**Search among crystals that contain selenium for a given minimum direct gap**

Among 11 crystals that contain selenium, the search looks for a minimum direct gap of 0.620 eV, within 0.020 eV. Each candidate is calculated in turn with PBEsol+D3 in SIESTA. Structural relaxation used a different method, PBE+D3(BJ). Each candidate's mean atomic mass is known beforehand, as listed below.

<table>
<tr><th>candidate</th><th>mean atomic mass (u)</th></tr>
<tr><td>SnSeS (P3m1)</td><td>76.58</td></tr>
<tr><td>BiSbTeSe2 (R-3m)</td><td>123.26</td></tr>
<tr><td>InSe (P-6m2)</td><td>96.90</td></tr>
<tr><td>MgIn2Se4 (R-3m)</td><td>81.40</td></tr>
<tr><td>As2Se3 (C2/m)</td><td>77.35</td></tr>
<tr><td>Sb2Se3 (Pnma)</td><td>96.09</td></tr>
<tr><td>GaSe (P6_3/mmc)</td><td>74.35</td></tr>
<tr><td>Ga8TeSe7 (P3m1)</td><td>77.39</td></tr>
<tr><td>In2SeS (P-3m1)</td><td>85.17</td></tr>
<tr><td>Al2Tl2Se3S (P3m1)</td><td>91.46</td></tr>
<tr><td>AlGa2In3Se3S3 (Cm)</td><td>70.33</td></tr>
</table>

Earlier results show a pattern for crystals that contain selenium. Those with a higher mean atomic mass mostly have a smaller minimum direct gap, which guides the next pick.

The search starts with AlGa2In3Se3S3, which gives 0.772 eV. The result exceeds the target, so the search moves to a higher mean atomic mass: Ga8TeSe7 (77.39 u) yields 0.536 eV. On a straight line through the last two points, the target lies near a mean atomic mass of 74.88 u. GaSe (74.35 u) is nearest and yields 0.807 eV. Too high. Next comes As2Se3, with a higher mean atomic mass of 77.35 u, giving 0.621 eV. This is the crystal the search was for, and no further candidate is checked.